**Finding the share of As replaced by Sb that gives AlAs (zinc blende) a chosen density**

Which share of As replaced by Sb gives AlAs (zinc blende) a density of 4.136 g/cm³, within 0.030 g/cm³? To find out, we calculate the density with MACE-MPA-0 in MACE 0.3.16 at several settings. Only the settings 0, 25, 50, 75 and 100 % are open to calculation, and no values in between can be tried.

Starting at 0 %, we find 3.620 g/cm³. Starting at an end of the range gave a value that was too low. That leaves a single direction to search in, and the next choice is 25 %. It yields 3.814 g/cm³. Drawing a straight line through the last two results, we expect the target at roughly 66 %. We run at 75 %, the closest available setting, and obtain 4.048 g/cm³. A straight line through the last two runs reaches the target at about 94 %. The nearest setting available is 100 %, which gives 4.128 g/cm³. This meets the tolerance, and no further runs are needed.